I want to find which of 8 crystals of space group R3m that contain oxygen has a density of 6.1 g/cm³, within 0.1 g/cm³. I calculate the density one candidate at a time with PET-MAD-S 1.6+D3(BJ) in UPET 0.3.1.

For each candidate the table gives the known mean atomic mass.

```json
[
  {"candidate": "AlGaO3", "mean atomic mass (u)": 28.94},
  {"candidate": "TaVMo2O11", "mean atomic mass (u)": 39.99},
  {"candidate": "GaInO2", "mean atomic mass (u)": 54.14},
  {"candidate": "SrHfO3", "mean atomic mass (u)": 62.82},
  {"candidate": "ScZnGaO4", "mean atomic mass (u)": 34.87},
  {"candidate": "ZnAlGaO4", "mean atomic mass (u)": 32.30},
  {"candidate": "ZnSnO3", "mean atomic mass (u)": 46.42},
  {"candidate": "TaVW2O11", "mean atomic mass (u)": 51.70}
]
```

For crystals of space group R3m that contain oxygen, earlier results suggest that the density is mostly higher when the mean atomic mass is higher. I pick the next candidate with this in mind.

1. The first candidate is TaVW2O11, and its density comes out as 5.9 g/cm³.
2. To bring the value up I go to a higher mean atomic mass: GaInO2 at 54.14 u gives 6.1 g/cm³.

I stopped here, since this crystal fits the target of 6.1 g/cm³.